Calculations with PBEsol in the unnamed code were used to find the biaxial strain in the (001) plane giving Ag2Au3Sn (C2/m) a mean nearest-neighbour distance of 2.8350 Å, within 0.0010 Å. The set of settings was fixed in advance at -1.5, -1, -0.5 and 0 %, so runs could be made at these values only.

At -1.5 %, the first run gave 2.8067 Å. The next setting, -1 %, was chosen on the side indicated by the fact that stretching a crystal usually moves its atoms apart, as the value so far was too low. It gave 2.8201 Å. A straight line through the last two runs reached the target at about -0.44 %. The nearest setting available, -0.5 %, gave 2.8317 Å. The direction was right but the step too short. The next run, at 0 %, gave 2.8346 Å. With this the target was reached within the tolerance. The search took four runs in total.